Search among crystals that contain hydrogen for a target volume per atom

To identify a crystal with a volume per atom of 32.88 Å³ (tolerance 1.00 Å³) among 11 crystals that contain hydrogen, candidates were calculated sequentially with PBE in VASP 6.6.1.

For all candidates the mean atomic mass is available in advance:

| candidate | mean atomic mass (u) |
|---|---|
| HfH3F (I4mm) | 40.1 |
| LiTmH4 (Immm) | 30.0 |
| NbSnH2 (P4/mmm) | 53.4 |
| Cs2H3 (P-62m) | 53.8 |
| AlB2H2 (Immm) | 10.1 |
| CsH3 (P1) | 34.0 |
| SnH2Br2 (P1) | 56.1 |
| Mo3H (I-4m2) | 72.2 |
| ZrH (P-3m1) | 46.1 |
| LaH (CsCl type) | 70.0 |
| Tl2H3 (R-3m) | 82.4 |

In earlier results for crystals that contain hydrogen, mean atomic mass and volume per atom mostly increase together. Candidates are chosen accordingly.

CsH3 is calculated first and gives 19.88 Å³. Below target. Next is SnH2Br2, with a higher mean atomic mass (56.1 u). Result: 32.56 Å³. The result matches the target, which identifies this crystal as the one sought and ends the search.